For GaInSe3 (single layer), we search for the strain along the line at right angles to a shortest lattice vector under uniaxial stress that gives a mean nearest-neighbour distance of 2.5161 Å, within 0.0006 Å. Each run uses PBE in GPAW 26.7.0. Only -2, -1, 0, +1 and +2 % are available as settings for the runs.

At +2 %, the first calculation yields 2.5289 Å.

So far the result is too high. We know that stretching a crystal usually moves its atoms apart, so the next run uses 0 % and gives 2.5267 Å.

Since the last step helps but is too small, we go on to -1 % and obtain 2.5211 Å.

A straight line through the last two points meets the target at roughly -1.9 %. At -2 %, the nearest setting, we get 2.5160 Å.

That is within the tolerance, so no further runs are needed.